Question: at which strain along the line at right angles to a shortest lattice vector under uniaxial stress does the electron affinity of SnBiSbTe4 (single layer) reach 4.48 eV, within 0.01 eV? We answer it with calculations using PBE in VASP. The available settings are 0, +1, +2 and +3 %. There are no runs at any other setting.

The first run is at +1 % and gives 4.41 eV.
Too low, and one run alone gives no direction. At 0 % the result is 4.35 eV.
A linear estimate from the last two runs gives about +2.2 %. The closest available setting is +2 %, and it gives 4.48 eV.
That meets the target of 4.48 eV within the tolerance, which ends the search.